The biaxial strain in the (0001) plane at which TiRuO3 (R3c) attains a prescribed band gap

At which biaxial strain in the (0001) plane does the band gap of TiRuO3 (R3c) come to 0.243 eV, within a tolerance of 0.010 eV? Calculations with PBE, carried out in VASP 6.6.1, are used to answer this. The crystal structures used in these calculations had previously been relaxed with r2SCAN. Runs were possible at -3, -2, -1 and 0 % only, and the discussion below is confined to these settings.

As a starting point, the calculation at 0 % gives 0.466 eV. With the initial run placed at the end of the range and its result lying above the target, every remaining candidate setting lies on a single side. Of these, -2 % is taken next, and it gives 0.302 eV.

Linear estimation from the two latest runs suggests a setting of about -2.7 %. The nearest available choice, -3 %, is calculated next and yields 0.249 eV. With this result, the target of 0.243 eV is met within the tolerance, and the search concludes after three runs.